### Finding the strain along [001] under uniaxial stress that gives TiMoSi4 (F222) a chosen mean nearest-neighbour distance

The question is what strain along [001] under uniaxial stress brings the mean nearest-neighbour distance of TiMoSi4 (F222) to 2.557 Å, give or take 0.003 Å. It is settled by PET-OMat-S calculations in UPET. The available settings are 0, +1.5, +3 and +4.5 %, and no others.

First run at +1.5 %: the result is 2.538 Å. The value so far is too low. Since stretching a crystal usually moves its atoms apart, the next setting is +4.5 %, on the side this points to. It gives 2.574 Å. On a linear estimate the target lies at about +3.1 %. The nearest setting that can be used is +3 %. It gives 2.559 Å. That is within the tolerance, so the search ends here.